Wanted is the biaxial strain in its plane at which the electron affinity of SnSb2Te4 (single layer) comes to 4.729 eV, give or take 0.030 eV. The answer comes from calculations with PBE in the unnamed code. Runs are possible only at -1.5, 0, +1.5 and +3 %.

The search starts at 0 %. The result is 4.316 eV. The value is too low. A single run gives no direction, so the next try is at +1.5 %. The result is 4.524 eV. The linear estimate from the last two runs is about +3.0 %. The next run uses the nearest available setting, +3 %, and gives 4.716 eV. This lies within the tolerance. The search ends after three runs.

The runs, in the order in which they were made, are as follows.

\begin{tabular}{lr}
\hline
strain (\%) & electron affinity (eV) \\
\hline
0 & 4.316 \\
1.5 & 4.524 \\
3 & 4.716 \\
\hline
\end{tabular}